This search concerned the biaxial strain in the (0001) plane needed for Li2TaAsO6 (R3) to reach a minimum direct gap of 3.028 eV, within 0.010 eV. The minimum direct gap was calculated with PBE, using CP2K. Runs were possible at -1.2, 0, +1.2 and +2.4 % and at no intermediate or further settings.

A first run was made at +2.4 % and gave 2.839 eV.

Since the first run was at the limit of the range and gave too low a value, every remaining candidate lay on one side of it. The following run used +1.2 % and returned 2.944 eV.

A straight line through the last two runs reached the target at about +0.2 %. The nearest available setting was 0 %, which gave 3.027 eV.

This met the target within the tolerance, which concluded the search.

For reference, the runs were gathered in the following table in chronological order.

```json
[
  {"strain (%)": 2.4, "minimum direct gap (eV)": 2.839},
  {"strain (%)": 1.2, "minimum direct gap (eV)": 2.944},
  {"strain (%)": 0, "minimum direct gap (eV)": 3.027}
]
```